We now seek, among 15 films that contain nitrogen, a crystal with an ionisation energy of 5.7 eV, allowing 0.1 eV. The ionisation energy is obtained with PBEsol in VASP for one candidate after another. For each candidate, the mean nearest-neighbour distance is already known from previous calculations, and the table below gathers them.

```
candidate,crystal structure,film,mean nearest-neighbour distance (Å)
KCSN(010),Pbcm,16.4 Å,1.7188
CsCNO(001),Pnma,11.2 Å,1.6623
GaIn3N4(010),Cm,8.6 Å,2.0147
Ga3As2N(11-20),P3m1,7.5 Å,2.1687
AlBN2(010),Cm,4.0 Å,1.5236
Sc2AlGa3N6(10-10),P31m,9.9 Å,1.9199
GaInAsN(11-20),R3m,5.4 Å,2.1521
BN(110),zinc blende,3.8 Å,1.4828
Ta3N5(001),Cmcm,10.2 Å,1.9503
Sc2InN3(10-10),P-3m1,8.4 Å,2.0829
Sc4AlN5(010),Immm,8.9 Å,2.1389
Al2GaP2N(100),Imm2,7.2 Å,2.1140
YScInN3(110),I4mm,7.0 Å,2.2378
GaIn2As2N(100),Imm2,3.8 Å,2.1290
GaAlN2(100),Pca2_1,5.4 Å,1.8111
```

Within films that contain nitrogen, earlier results show a larger mean nearest-neighbour distance mostly paired with a lower ionisation energy, and this is what guides the choice here. The first candidate is Ta3N5(001), whose ionisation energy comes out as 4.8 eV. The result lies below the target. We therefore turn to a crystal with a smaller mean nearest-neighbour distance, namely CsCNO(001) (1.6623 Å), and obtain 5.7 eV. The result meets the target of 5.7 eV within the tolerance, and this crystal is the one sought.